Searching among crystals that contain scandium for a target effective hole mass

Task: among 10 crystals that contain scandium, find one with an effective hole mass of 2.073 mₑ to within 0.050 mₑ. Candidates are calculated one after another with r2SCAN in VASP. All geometries had been relaxed with PBEsol before this step.

For a start, here is the band gap of each candidate from earlier calculations.

```
candidate,band gap (eV)
LuScTaNbO8 (P2),4.2
LaSc2AlO6 (P-3m1),3.6
LaScSe3 (P3m1),1.7
Sc2AlGaInN5 (Imm2),1.9
Sc2In3B3N8 (Pm),1.2
ScBiO3 (R3c),3.5
La2ScAlO6 (I4/m),4.0
ScBiO3 (R3m),3.3
Sc2InBN4 (Cm),1.2
YScAl2O6 (P4/mmm),2.2
```

In earlier results for crystals that contain scandium, those with a larger band gap mostly showed a larger effective hole mass. So we lean on the band gap when choosing.

Sc2In3B3N8 goes first and gives 0.638 mₑ. Below target. Next is LuScTaNbO8, with a larger band gap (4.2 eV). Result: 2.086 mₑ. This is the crystal we were looking for, found after two runs.